The task is to find, among 13 crystals that contain aluminium, a crystal with a formation energy of 0.51 eV/atom, within 0.04 eV/atom. Each candidate is calculated in turn with r2SCAN in VASP. Earlier calculations give the volume per atom of each candidate, listed below.

<table>
<tr><th>candidate</th><th>volume per atom (Å³)</th></tr>
<tr><td>Al3Co (P6_3/mmc)</td><td>13.71</td></tr>
<tr><td>LuAl3 (P6_3/mmc)</td><td>18.44</td></tr>
<tr><td>MnAlSbS (R3m)</td><td>25.81</td></tr>
<tr><td>LaAl6 (Pm-3m)</td><td>31.26</td></tr>
<tr><td>LiAlSn (half-Heusler)</td><td>21.87</td></tr>
<tr><td>ScAlGaN3 (P3m1)</td><td>9.71</td></tr>
<tr><td>RbAlC2O6 (R-3)</td><td>12.18</td></tr>
<tr><td>AlGaIn2Sb2As2 (Cm)</td><td>28.66</td></tr>
<tr><td>Al2InSb2As (Imm2)</td><td>28.95</td></tr>
<tr><td>Ti2AlRu3 (P4/mmm)</td><td>14.07</td></tr>
<tr><td>AlInAs2 (Pmn2_1)</td><td>25.46</td></tr>
<tr><td>AlGa2InSb4 (R3m)</td><td>30.58</td></tr>
<tr><td>Al2Ga2InSb5 (R3m)</td><td>30.38</td></tr>
</table>

Earlier results give us a hint for crystals that contain aluminium. Those whose volume per atom is larger mostly have a formation energy that is higher, so we pick candidates with that in mind.

First up is AlInAs2. Its formation energy is -0.50 eV/atom.

With the result below the target, the next choice is LaAl6, which has a larger volume per atom of 31.26 Å³. Its result is 0.49 eV/atom.

This is close enough, so the search ends with this crystal after two runs.